Which pressure brings MnNi (CsCl type) to the set lattice parameter a

The question is at which pressure the lattice parameter a of MnNi (CsCl type) comes to 2.8810 Å, within 0.0050 Å. It is settled by PET-OMat-S calculations run in UPET 0.3.1. Calculations are available at 0, 4, 8 and 16 GPa and at no other settings.

Starting at 0 GPa: 2.9125 Å.

Next run: 8 GPa, chosen because the value is too high and pressure usually shortens the lattice parameters. It gives 2.8782 Å.

Target reached within the tolerance after two runs, so no further runs are needed.

Exactly 2.8810 Å would need about 7.35 GPa, interpolated between the runs.